Finding the share of Ga replaced by In that gives GaTe (single layer) a target ionisation energy

At what share of Ga replaced by In does GaTe (single layer) reach an ionisation energy of 5.638 eV, to within 0.004 eV? To find out, we run r2SCAN calculations in VASP 6.6.1 at several settings. The settings available for a run are 0, 33.3, 50, 83.3 and 100 %, and nothing in between.

Our first setting is 50 %, which gives 5.588 eV. That is too low, and one run does not tell us which way to go, so we try 0 % next. It gives 5.504 eV.

A linear estimate from the last two runs suggests 80 %. The nearest setting on offer is 83.3 %, and it gives 5.641 eV. This meets the target within the tolerance. The search took three runs in total.